I need the biaxial strain in the (0001) plane at which MoN (P6_3mc) has a density of 9.15 g/cm³, with a tolerance of 0.02 g/cm³. To find it I ran r2SCAN calculations in VASP at several settings. Runs are available only at -0.8, 0, +0.8 and +1.6 %.

Starting point: 0 %, with a result of 9.05 g/cm³. The value so far is too low. Since stretching a crystal usually lowers its density, I moved to −0.8 %, which gave 9.15 g/cm³. This value is acceptable, and I stopped the search.